The question was at which pressure the lattice parameter c of GaAs (wurtzite) would reach 6.5261 Å, within 0.0030 Å, and we answered it with bond-order calculations in LAMMPS 22 Jul 2025. Only the settings 0, 0.5, 1 and 2 GPa are admissible for the calculations.

We opened with a run at 0 GPa. It returned 6.5402 Å.
Since pressure usually shortens the lattice parameters, and our value was too high, we went to 0.5 GPa next. It came out at 6.5263 Å.
This was close enough to 6.5261 Å, so no further runs were needed.